This search finds the pressure that gives Ta2Al3C4 (P6_3/mmc) a lattice parameter c of 21.308 Å, within 0.020 Å. Each run is a PET-OMat-S calculation in UPET. No setting other than 0, 2.5, 5, 7.5 and 10 GPa can be run.

The first run, at 0 GPa, gives 21.688 Å.

It is known that pressure usually shortens the lattice parameters. The value so far is too high, so the search continues with 5 GPa, which yields 21.477 Å.

By a linear estimate the target lies at about 9.0 GPa. The run at 10 GPa, the nearest setting, gives 21.304 Å.

That result meets the target of 21.308 Å within the tolerance. The search stops after three runs.